The biaxial strain in the (001) plane at which the mean nearest-neighbour distance of Si2GeSn (Pmm2) equals 2.4489 Å, to within 0.0010 Å, is found by calculations in VASP with LDA. Runs can be carried out at 0, +0.75, +1.5 and +2.25 % and at no other setting.

A first calculation at 0 % returns 2.4336 Å. The current result is too low. It is known that stretching a crystal usually moves its atoms apart. The search therefore moves to +1.5 %, which yields 2.4488 Å. The result lies within the tolerance, and the search stops here, after two runs.